The task is to find the biaxial strain in the (001) plane at which the density of Ba4Zr3SnO12 (P4/mmm) reaches 6.42 g/cm³, within 0.02 g/cm³. PBEsol calculations in the unnamed plane-wave code provide the answer. We can run calculations only at -2, -1, 0, +1 and +2 %.

The search begins at −1 %, which gives 6.60 g/cm³. The current result is too high, and stretching a crystal usually lowers its density. The search therefore tries 0 % next and obtains 6.51 g/cm³. A linear estimate from the last two results points to roughly +1.0 %, so the next run goes to +1 %, the closest available setting, and returns 6.41 g/cm³. This is close enough to 6.42 g/cm³ to meet the tolerance, so no further runs follow.